It was to be determined which of 11 films that contain sulfur has an ionisation energy of 4.79 eV within 0.05 eV. Candidates were calculated one after the other using PySCF at the PBE level. Prior to these calculations, the structures were relaxed with PBEsol.

The candidates are listed below together with their band gap, taken from earlier calculations.

```
candidate       crystal structure                    film  band gap (eV)
TlBiS2(11-20)                R-3m                   4.1 Å           1.87
Pb2TeS(11-20)                P3m1                   4.3 Å           1.12
Pb3TeSeS(100)                I4mm                   6.5 Å           0.44
CdHgS2(11-20)                   –   8 Å, S at the surface           1.47
VGaS4(110)                   Cmcm                   5.6 Å           0.90
KLiZnS2(100)                I-4m2                   5.9 Å           1.38
SnPbTeS(11-20)                R3m                   6.5 Å           0.34
Cd2TeS(11-20)                   –  8 Å, Te at the surface           2.02
PbS(001)                rock salt                   8.8 Å           0.88
Sn2TeS(11-20)                R-3m                   4.3 Å           1.11
CaS(001)                rock salt                   5.6 Å           2.75
```

For films that contain sulfur, it was found earlier that the ionisation energy is mostly higher where the band gap is larger. This trend is used in selecting candidates.

A first calculation for Pb3TeSeS(100) gave 4.38 eV.

A result below the target was obtained, so Sn2TeS(11-20) was selected, having a larger band gap of 1.11 eV. The calculation gave 4.74 eV.

This crystal is therefore the one that was sought, and the search is ended.